Maximum zone-centre phonon frequency without LO shift of GdYN2 (P-6m2) as a function of pressure: locating a target value

This section determines, by PBEsol calculations in the unnamed plane-wave code, the pressure that brings the maximum zone-centre phonon frequency without LO shift of GdYN2 (P-6m2) to 446.9 cm⁻¹ with a tolerance of 3.0 cm⁻¹. It should be borne in mind that the workflow permits runs at 0, 5, 10 and 15 GPa alone.

The search begins at 0 GPa, where the value is 420.5 cm⁻¹.

The first run was made at one end of the range of settings, and its value came out too low. Only settings on one side of it therefore remain, so 5 GPa was run next, giving 446.0 cm⁻¹.

The result is within tolerance, which concludes the search.